This search looks for the biaxial strain in the (0001) plane at which the mean nearest-neighbour distance of Si7Sn (R3m) equals 2.385 Å within 0.001 Å. Each run is a PBE calculation in VASP 6.6.1. Calculations can be run at -2, -1, 0, +1 and +2 %, but not at values in between or beyond these.

My first run is at 0 % and gives 2.389 Å. So far the result has been too high. Stretching a crystal usually moves its atoms apart, which is why I chose −2 % for the next run. The result was 2.381 Å.

From the last two runs, a linear estimate gives roughly −1.0 %. I use −1 %, as close as the settings allow, and get 2.385 Å. The search is complete after three runs, as the result falls within the tolerance.